At what biaxial strain in the (10-10) plane does the density of GaInAs2 (P3m1) reach 5.248 g/cm³, to within 0.009 g/cm³? This question is addressed here by calculations with r2SCAN in VASP. The set of settings at which calculations were possible is limited to 0, +0.8, +1.6 and +2.4 %.

At 0 %, the initial run yields 5.421 g/cm³. The value obtained so far is too high. Since stretching a crystal usually lowers its density, the next run uses +0.8 %, which gives 5.361 g/cm³. A linear estimate from the last two runs places the target near +2.31 %. The closest setting that can be used is +2.4 %, and there the value is 5.244 g/cm³. The target is thus reached within the tolerance, and the search ends here.